Aim of this experiment: find the biaxial strain in the (0001) plane that brings the density of Ga2Ge2Te5 (P-3m1) to 6.22 g/cm³ (tolerance 0.01 g/cm³). Method: rev-vdW-DF2, as implemented in VASP. Keep in mind that calculations are possible at -1, -0.5, 0, +0.5 and +1 % and at no other settings.

We start at 0 % and obtain 6.27 g/cm³. Known from physics: stretching a crystal usually lowers its density. With the current value too high, the search moves to +0.5 % and obtains 6.24 g/cm³.

A straight line through the last two runs reaches the target at about +0.83 %. The nearest available setting is +1 %, which gives 6.22 g/cm³. With this, the target of 6.22 g/cm³ is met within the tolerance, and the search stops.